### Matching a required effective electron mass within a set of crystals that contain chlorine

Among 13 crystals that contain chlorine, I look for an effective electron mass of 0.448 mₑ within 0.010 mₑ. Each candidate is calculated in turn with PBEsol in VASP.

The band gap of each candidate is known from earlier calculations and is listed in the table below.

```
candidate,structure,band gap (eV)
Ag2SnBr4Cl2,I4/mmm,0.89
CsAg2IBrCl,Pmmn,2.12
Ba4Cu2P3Cl3,C2/m,0.30
Cs3NaIBrCl2,P4/mmm,3.57
CsTlSn2Cl6,P4/mmm,0.55
CsSr2AsCl2,P-6m2,0.48
Cs2GeCl6,Fm-3m,2.18
Cs3BrCl2,Immm,4.47
BaSrCl2F2,R-3m,3.83
Ca6As3Br2Cl,P31m,1.74
CsCuCl2,P4/nmm,1.51
SrClF,P4/nmm,5.73
CsRbSCl6,P4_2/mmc,2.18
```

Among crystals that contain chlorine, a larger band gap has mostly gone with a larger effective electron mass in earlier results, and I rely on this to choose among the candidates.

I start with BaSrCl2F2, whose effective electron mass comes out as 1.035 mₑ. The value lies above the target, so I select Ba4Cu2P3Cl3, with a smaller band gap of 0.30 eV. I find 0.416 mₑ. A straight line through the last two results puts the target at a band gap of about 0.48 eV. Of the remaining candidates, CsSr2AsCl2 (0.48 eV) comes closest and gives 0.258 mₑ. Contrary to the rule of thumb, CsSr2AsCl2 lies further from the target, which shows that the band gap alone does not decide the outcome. Since the value is too low, the next candidate should have a larger band gap. I take CsAg2IBrCl (2.12 eV), which yields 0.327 mₑ. The value lies below the target, so I select Cs3NaIBrCl2, with a larger band gap of 3.57 eV. I find 0.448 mₑ. I therefore take this crystal as the one I was looking for, since its result meets the target within the tolerance. In total I made five runs.